The task is to find the strain along [100] under uniaxial stress that gives Mg2NiO3 (Immm) a mean nearest-neighbour distance of 2.073 Å, to within 0.001 Å. The mean nearest-neighbour distance is calculated with r2SCAN+rVV10 in the unnamed plane-wave code. Calculations can be run only at the settings -1.5, -1, -0.5 and 0 %.

A first calculation at 0 % gives 2.084 Å. The current value is too high. Since stretching a crystal usually moves its atoms apart, the setting should move accordingly. The next run uses −0.5 %. Its value is 2.081 Å. A straight line through the last two runs reaches the target at about −1.83 %. The nearest available setting is −1.5 %, and it gives 2.073 Å. This value is close enough to the target of 2.073 Å. No further run is needed.